The task is to find the strain along [0001] under uniaxial stress that brings the mean nearest-neighbour distance of WN2 (P6_3/mmc) to 1.6301 Å, within 0.0020 Å. Calculations with PBE in VASP answer it. At present the workflow accepts just the settings -2.4, -1.2, 0, +1.2 and +2.4 %.

The first result is 1.6222 Å, at -2.4 %.

The result so far is too low. Since stretching a crystal usually moves its atoms apart, the search moves to 0 %, which gives 1.6390 Å.

A linear estimate from the last two runs puts the target near -1.3 %. We run the nearest available setting, -1.2 %, and get 1.6304 Å.

This is within the tolerance, so the search ends.